We look for the pressure that gives CuPd (CsCl type) a Drude plasma energy of 6.06 eV, within 0.01 eV, using PBEsol calculations in Quantum ESPRESSO 7.5. The available runs cover 0, 3, 6 and 12 GPa and nothing in between.

We start at 0 GPa and obtain 5.98 eV.
The search began at one boundary of the settings, where the value proved too low. Moving to the only side left, it tries 3 GPa and finds 6.06 eV.
This lies close enough to the target to end the search.